### Worked example: a target ionisation energy among films that contain tin

Task: search 12 films that contain tin for an ionisation energy of 4.040 eV within 0.200 eV, running HSE06 in VASP for one candidate at a time. The geometries come from an earlier relaxation with another method, r2SCAN.

Start from band gap, known for each candidate from earlier calculations.

```
candidate,crystal structure,film,band gap (eV)
YAuSn(110),half-Heusler,4.7 Å,0.714
SnPb2Se3(100),Immm,8.5 Å,1.465
SnPbTeS(100),Pmmn,8.7 Å,0.978
SnTe(110),rock salt,9.1 Å,0.971
SnSiO4(110),C222_1,15.4 Å,4.409
ZnSnAs2(110),I-42d,6.2 Å,0.602
TiSnS4(110),Imma,10.0 Å,1.731
BeSnSb2(110),I-42d,10.7 Å,0.455
SnO2(0001),P3_221,8.3 Å,3.412
GeSn2N4(010),P2_1/m,8.3 Å,1.077
ThPdSn(110),half-Heusler,9.5 Å,0.447
SnSe(001),rock salt,15.0 Å,0.369
```

Earlier results for films that contain tin show band gap and ionisation energy mostly rising together: a larger band gap, a higher ionisation energy. The next candidate is chosen accordingly.

1. We start with TiSnS4(110): 6.830 eV.
2. Since the value is too high, SnSe(001) follows, its band gap being smaller at 0.369 eV. It yields 4.115 eV.

The search ends here: this crystal is the one sought, after two runs.